Screening of films that contain arsenic for a chosen value of the electron affinity

Which of 9 films that contain arsenic reaches an electron affinity of 3.9 eV within 0.1 eV? I address this with PBE calculations in VASP 6.6.1, one candidate after another. The table gives the band gap of every candidate, as obtained in earlier calculations.

\begin{tabular}{lrrr}
\hline
candidate & crystal structure & film & band gap (eV) \\
\hline
AlGaIn2As4(010) & Cm & 10.5 Å & 0.862 \\
GaInAs2(11-20) & R3m & 4.2 Å & 1.517 \\
In5As2P3(100) & I-4m2 & 4.3 Å & 1.562 \\
Al3GaAs3P(010) & Cm & 4.0 Å & 1.918 \\
Al3Sb2As(11-20) & P3m1 & 4.3 Å & 1.600 \\
Al2InAs3(11-20) & P3m1 & 6.2 Å & 0.459 \\
Al2Ga2AsN3(010) & Cm & 8.4 Å & 0.919 \\
InAs(10-10) & wurtzite & 15.1 Å & 0.347 \\
Al2Ga2Sb3As(11-20) & R3m & 8.7 Å & 0.832 \\
\hline
\end{tabular}

Among films that contain arsenic, a larger band gap has mostly gone with a smaller electron affinity in earlier results, and I rely on this to choose among the candidates.

1. I start with Al3GaAs3P(010), whose electron affinity comes out as 3.7 eV.
2. Too low. A crystal with a smaller band gap comes next, namely Al3Sb2As(11-20) at 1.600 eV, which gives 3.7 eV.
3. Since the value is too low, the next candidate should have a smaller band gap. I take GaInAs2(11-20) (1.517 eV), which yields 3.7 eV.
4. The value lies below the target, so I select Al2Ga2AsN3(010), with a smaller band gap of 0.919 eV. I find 3.9 eV.

This crystal is the one sought, as its value is close enough to 3.9 eV to meet the tolerance.